**Screening crystals of space group R3m for a target minimum direct gap**

Which of 10 crystals of space group R3m has a minimum direct gap of 0.628 eV, within 0.070 eV? The minimum direct gap is calculated with LDA in Elk for one candidate at a time. Structures: relaxed with r2SCAN prior to these calculations.

The table lists the mean atomic mass of each candidate, known beforehand.

```
candidate  mean atomic mass (u)
AuCSN                      63.8
Tl3BiSe3                  151.3
LuGaO3                     58.5
Tl3AsSe3                  132.1
KTaS3                      63.2
GaInO3                     46.5
AlBN2                      16.5
CuCSN                      30.4
GeTe                      100.1
MgHgS2                     72.3
```

Earlier results for crystals of space group R3m show that those with a higher mean atomic mass mostly have a smaller minimum direct gap. This guides the choice of candidates. The first candidate is LuGaO3, with a minimum direct gap of 1.335 eV. Above target. GeTe, whose mean atomic mass is higher at 100.1 u, gives 0.774 eV. Too high. Next is Tl3AsSe3, with the higher mean atomic mass of 132.1 u, giving 0.661 eV. This is the crystal that was sought. The search ends.